Here we search for one setting. What biaxial strain in the (001) plane brings the volume per atom of TiWO4 (I-4m2) to 10.67 Å³? We accept any result within 0.02 Å³. The runs use GPAW with PBEsol. We can only run the calculation at a fixed set of settings. These are -2.25, -1.5, -0.75 and 0 %.

First try: 0 %. This gives 10.81 Å³. We are too high at the moment. Recall that stretching a crystal usually gives it more volume. This points us to -1.5 %, which gives 10.55 Å³. A linear estimate gives about -0.81 %. We pick -0.75 %, the closest available setting. The run gives 10.68 Å³. That is within the tolerance, so the search ends.